# Strain along [0001] under uniaxial stress as a control on the volume per atom of ScAl2BiO6 (R3)

This search looks for the strain along [0001] under uniaxial stress that brings the volume per atom of ScAl2BiO6 (R3) to 10.779 Å³ within 0.010 Å³. All runs use MACE-MPA-0 in MACE. Only the settings -1.6, -0.8, 0, +0.8 and +1.6 % were available for the runs.

The first run, at 0 %, gives 10.805 Å³. With the value too high, the choice of the next setting follows from the fact that stretching a crystal usually gives it more volume. It is −0.8 %, with a result of 10.744 Å³. Between −0.8 % and 0 %, two neighbouring settings, the result passes through 10.779 Å³, but neither one lies within the tolerance. The nearest result is 10.805 Å³ for 0 %. A straight line between them would reach the target at roughly −0.34 %.